### Finding a crystal with a chosen minimum direct gap among crystals that contain aluminium

Problem: among 14 crystals that contain aluminium, find one with a minimum direct gap within 0.10 eV of 1.46 eV. Method: r2SCAN, in GPAW 26.7.0, calculating one candidate after another. The structures were not relaxed with the same method: that step was done earlier with PBEsol.

The mean atomic mass is already known for every candidate, as listed below.

| candidate | structure | mean atomic mass (u) |
|---|---|---|
| Sr2TaAlO6 | R-3 | 47.9 |
| Al2Ga5InN8 | I-4m2 | 39.3 |
| Al2GaInN4 | P3m1 | 36.8 |
| NaAlS2 | I4_1/amd | 28.5 |
| Al2GaInN4 | P-42m | 36.8 |
| LiAlO2 | P4_12_12 | 16.5 |
| AlGaO3 | C2/m | 28.9 |
| AlAgO2 | P6_3/mmc | 41.7 |
| Al2SbAs | P3m1 | 62.7 |
| AlGa2AsP2 | I-4m2 | 50.5 |
| Al2GaIn3N6 | P31m | 46.0 |
| Al2GaBN4 | Pm | 23.8 |
| AlSb | wurtzite | 74.4 |
| Al2Ga3AsP4 | Cm | 46.2 |

We can be guided by a trend seen before in crystals that contain aluminium: those with a higher mean atomic mass mostly have a smaller minimum direct gap.

Our first choice is Sr2TaAlO6, which gives 4.18 eV.

Since the value is too high, we look for a higher mean atomic mass. AlSb, at 74.4 u, gives 1.44 eV.

This crystal meets the requirement, and we stop here after two runs.